Goal: find the biaxial strain in the (001) plane that gives WMoO6 (Amm2) a density of 5.49 g/cm³, to within 0.01 g/cm³. Method: PBE in CP2K 2026.2. The setting is limited to a fixed set. It can take -1.6, -0.8, 0, +0.8 and +1.6 %, and nothing in between.

First run: 0 %. Result: 5.41 g/cm³. The value so far is too low. Since stretching a crystal usually lowers its density, the next setting is -0.8 %. It gives 5.45 g/cm³. From the last two runs, a linear estimate gives about -1.60 %. The closest setting we can use is -1.6 %. This gives 5.49 g/cm³. The result lies within the tolerance, so the search is over.